Films that contain mercury: search for a given ionisation energy

Among 12 films that contain mercury, we looked for an ionisation energy of 5.81 eV to within 0.03 eV, calculating one candidate at a time with PBE in the unnamed code.

The table below lists the band gap of each candidate, taken from earlier calculations.

```
candidate            crystal structure                   film  band gap (eV)
Hg3TeS2(11-20)                    P3m1                  8.8 Å            0.7
Hg5Te3Se2(11-20)                   R3m                  6.9 Å            0.7
Zn2Cd2Hg2Te3S3(010)                  –  9 Å, S at the surface            0.6
Zn2Hg2TeSe2S(11-20)                R3m                  4.3 Å            1.7
Zn2Hg3Te3Se2(11-20)                R3m                  6.7 Å            1.0
Cd3Hg2Se2S3(11-20)                 R3m                  4.3 Å            1.6
Mg2ZnHgO4(010)                    Amm2                 15.9 Å            0.5
Cd2Hg2SeS3(11-20)                 P3m1                  4.3 Å            1.8
HgCdSe2(100)                    Pmn2_1                 11.0 Å            0.9
Mg3HgSeS3(11-20)                  P3m1                  6.2 Å            2.1
CdHgS2(11-20)                     P3m1                  6.3 Å            1.6
CdHgSeS(11-20)                    P3m1                  6.5 Å            1.5
```

Earlier results for films that contain mercury showed that those with a larger band gap mostly have a higher ionisation energy. This guided the choice of candidates.

First calculated was Zn2Hg3Te3Se2(11-20), with an ionisation energy of 5.25 eV.

The result fell short of the target, so we went to Mg3HgSeS3(11-20), whose band gap of 2.1 eV is larger. It gave 5.89 eV.

This was too high, so a crystal with a smaller band gap came next: Cd2Hg2SeS3(11-20), whose band gap is 1.8 eV. It gave 5.81 eV.

The target was met by Cd2Hg2SeS3(11-20) at 5.81 eV.